We looked for a crystal with a formation energy of -0.487 eV/atom, give or take 0.070 eV/atom, among 11 crystals of space group C2/m. Candidates were calculated one by one with optB86b-vdW in VASP.

The mean nearest-neighbour distance of every candidate is already known from earlier calculations:

```
candidate  mean nearest-neighbour distance (Å)
Pt4SiGe                                  2.473
SbAsTe3                                  2.928
Pd4SiGe                                  2.463
Al5Cu                                    2.761
Zr2Hf2CN3                                2.272
Mg2Ge3                                   2.894
ReGe2                                    2.561
Zr4CN3                                   2.294
Al5Ag                                    2.839
Zn2Ge3                                   2.651
Sb4Te3S3                                 2.788
```

For crystals of space group C2/m, earlier results point to a rule: a larger mean nearest-neighbour distance usually means a higher formation energy. That guides the choice of candidates.

A first calculation for Zr4CN3 gives a formation energy of -1.773 eV/atom. That is too low, so next comes a crystal with a larger mean nearest-neighbour distance: Al5Cu, at 2.761 Å. It gives -0.027 eV/atom. From the last two results, a straight line suggests a mean nearest-neighbour distance of roughly 2.638 Å. We try Zn2Ge3 (2.651 Å), the nearest remaining, and get 0.169 eV/atom. The rule of thumb fails for Zn2Ge3, whose result is further from the target. So the mean nearest-neighbour distance alone isn't enough, and the search continues. Since that is too high, we pick Pd4SiGe, whose mean nearest-neighbour distance is smaller at 2.463 Å. Its result is -0.496 eV/atom. That matches the target of -0.487 eV/atom, so the search ends here.